Target longitudinal speed of sound within crystals that contain nickel

Sought among 16 crystals that contain nickel: a longitudinal speed of sound of 5.188 km/s, within 0.100 km/s. Candidates are calculated one at a time with PBEsol in the unnamed plane-wave code. Below are the mean nearest-neighbour distances of all candidates, as calculated earlier.

| candidate | structure | mean nearest-neighbour distance (Å) |
|---|---|---|
| NiAgRh2 | I4/mmm | 2.648 |
| Co2NiPt5 | I4/mmm | 2.668 |
| Ni2AgGe | Heusler | 2.547 |
| Ti5Ni3 | P4/mmm | 2.579 |
| NiS | NiAs type | 2.340 |
| Nb2NiSi2 | Immm | 2.408 |
| La2Ni2Sn | P4/mbm | 2.760 |
| Al2NiAg | Heusler | 2.613 |
| Al3Ni2Ru | P4/mmm | 2.508 |
| Al3NiIrRu | P4mm | 2.530 |
| Al3FeNi4 | Cmmm | 2.450 |
| Al4Ni3Pt | Cmmm | 2.503 |
| LaNiBi | half-Heusler | 2.870 |
| Ni2Rh7 | P-31m | 2.599 |
| Sr2NiCuAs2 | P-6m2 | 2.648 |
| Ti2NiW | P4/mmm | 2.646 |

For crystals that contain nickel, earlier results link a larger mean nearest-neighbour distance mostly to a lower longitudinal speed of sound. The choice of candidates follows this.

1. For Al3NiIrRu, the first candidate, longitudinal speed of sound is 6.274 km/s.
2. The result is too high, which points to a larger mean nearest-neighbour distance. The next candidate is therefore Co2NiPt5, with a mean nearest-neighbour distance of 2.668 Å, and it gives 4.871 km/s.
3. Linear estimate: mean nearest-neighbour distance of about 2.637 Å. Closest remaining candidate Ti2NiW (2.646 Å) gives 5.239 km/s.

This crystal is the one looked for, and the search ends here.